Which strain along [11-20] under uniaxial stress gives MgTe (wurtzite) the wanted volume per atom

Here is how I found the strain along [11-20] under uniaxial stress at which MgTe (wurtzite) has a volume per atom of 33.696 Å³, to within 0.020 Å³. All runs were done with PET-MAD-S 1.6 in UPET 0.3.1. Bear in mind that the calculations can be set up at -3, -2, -1 and 0 % and at no other settings.

To begin with I tried 0 %, which gave 33.821 Å³. The value so far was too high, and since stretching a crystal usually gives it more volume, the next setting had to lie on the side that corrects this. I chose -2 %, which gave 33.571 Å³.

A straight line through the last two runs reaches the target at about -1.0 %, and the nearest setting available is -1 %, which gave 33.692 Å³. Since this lies within the tolerance, the search was complete after three runs.

The runs I mentioned are gathered in the following table, in the same order as I ran them.

```
strain (%)  volume per atom (Å³)
0                         33.821
-2                        33.571
-1                        33.692
```